My aim in this section is to find the pressure at which Sn (I4_1/amd) attains a Fermi velocity of 13.760 ×10⁵ m/s, to within 0.050 ×10⁵ m/s. The calculations were done with LDA, using Elk. I did not relax the structures with the method used for the properties but beforehand, with PBEsol. Calculations are available only at the following settings: 0, 2, 4, 6 and 8 GPa.

The run at 2 GPa, with which I began, gives 13.062 ×10⁵ m/s. The value is below the target, and a single run does not show which way to go. A second calculation at 4 GPa gives 13.338 ×10⁵ m/s. The last step went in the right direction but not far enough, so I moved further, to 6 GPa. This gives 13.555 ×10⁵ m/s. The straight line through the previous two results meets the target near 7.9 GPa. I chose 8 GPa as the closest setting and obtained 13.737 ×10⁵ m/s. The result falls within the tolerance, and four runs were enough to reach it.